Setting the minimum optical phonon frequency of Li2O (antifluorite) through the biaxial strain in the (001) plane

The goal is a minimum optical phonon frequency of 387.94 cm⁻¹ for Li2O (antifluorite), within 3.00 cm⁻¹. We look for the biaxial strain in the (001) plane that gives it. The runs use PBE in CP2K 2026.2. Nothing between the listed points is computed. The available settings are 0, +1.2, +2.4 and +3.6 %.

Start with 0 %. The value comes out at 429.49 cm⁻¹.

With the extreme setting yielding an excessive value in the first run, the remaining candidates all lie on a single side. The subsequent calculation at +1.2 % returns 412.19 cm⁻¹.

From a straight line through the last two runs, the target sits at roughly +2.9 %. Running at +2.4 %, the closest option, gives 394.38 cm⁻¹.

Right direction, too small a step. We push on to +3.6 %. The result is 377.61 cm⁻¹.

The target 387.94 cm⁻¹ lies between the results for +2.4 % and +3.6 %. These two are neighbours among the settings. Neither result is within the tolerance. The closest is +2.4 %, with 394.38 cm⁻¹. A straight line between the two results reaches the target at about +2.9 %.